We calculate the formation energy of 13 crystals of space group I4/mmm that contain tungsten one after the other with PBEsol in VASP 6.6.1, until a value lies within 0.03 eV/atom of -0.13 eV/atom. The candidates and their mean nearest-neighbour distances, as obtained in earlier calculations, are as follows.

```
candidate   mean nearest-neighbour distance (Å)
ZrW2Si2                                   2.503
Hf2W3N5                                   2.142
W2Mo                                      2.726
Al3W                                      2.696
W3Mo2                                     2.722
Pt3W                                      2.740
TiNbAl12W2                                2.684
WGe2                                      2.676
Ti2WN3                                    2.094
Ta3W2                                     2.768
Al4CuW                                    2.581
W2S5O                                     2.169
WMo2                                      2.718
```

The search draws on a trend seen earlier for crystals of space group I4/mmm that contain tungsten: a larger mean nearest-neighbour distance mostly comes with a higher formation energy. The first candidate is W2S5O, with a formation energy of -0.35 eV/atom. To bring the value up, ZrW2Si2 is chosen for its larger mean nearest-neighbour distance of 2.503 Å. It yields -0.29 eV/atom. The result falls short of the target. Moving to a larger mean nearest-neighbour distance, we take Al4CuW (2.581 Å), which gives -0.11 eV/atom. This value matches the target of -0.13 eV/atom within the tolerance, so the search ends with this crystal.